Problem: which of the 13 crystals of space group Pm that contain germanium has a density of 13.0 g/cm³, to within 0.3 g/cm³? The density is calculated with LDA in GPAW 26.7.0, one candidate at a time.

The candidates are listed below with their mean atomic mass, which is known beforehand.

\begin{tabular}{lr}
\hline
candidate & mean atomic mass (u) \\
\hline
TiTaSiGe & 82.38 \\
Pt8Si5Ge3 & 119.93 \\
Pd2Pt2Si3Ge & 94.99 \\
Si3Ge8C & 56.44 \\
Ni4PtGe3 & 80.97 \\
Si5GeSn2 & 56.31 \\
Pt4Si3Ge & 117.15 \\
Ni3PdSiGe3 & 66.06 \\
Si3GeSnC3 & 38.95 \\
Ni4Si3Ge & 48.96 \\
PdIr3Si3Ge & 105.00 \\
Hf3Ge3N8 & 61.82 \\
PdPt3Si3Ge & 106.07 \\
\hline
\end{tabular}

In earlier results for crystals of space group Pm that contain germanium, the mean atomic mass and density mostly rise together, a higher mean atomic mass going with a higher density. This shapes the choice.

We begin with PdIr3Si3Ge, which gives 12.2 g/cm³. The value is too low. Moving to a higher mean atomic mass, PdPt3Si3Ge (106.07 u) gives 11.8 g/cm³. For PdPt3Si3Ge the value moved the wrong way, so the mean atomic mass is clearly not the only factor. The search carries on. Since the value falls short of the target, we choose a higher mean atomic mass: Pt4Si3Ge (117.15 u), which gives 13.0 g/cm³. Result: Pt4Si3Ge gives 13.0 g/cm³, which meets the target. Three runs were needed in all.